At which biaxial strain in the (010) plane does the in-plane stress of W3MoSe8 (Imm2) reach 4.22 GPa, within 0.40 GPa? Calculations with PET-MAD-S 1.6+D3(BJ) in UPET answer this. Only -2, -1, +1 and +2 % are possible as settings for the runs.

Starting at +1 %, the calculation gives 2.03 GPa. So far the result is too low. It is known that more stretching needs more tensile stress. This points to +2 % as the next setting, which gives 4.02 GPa. This result is close enough to the target, so no further run is needed.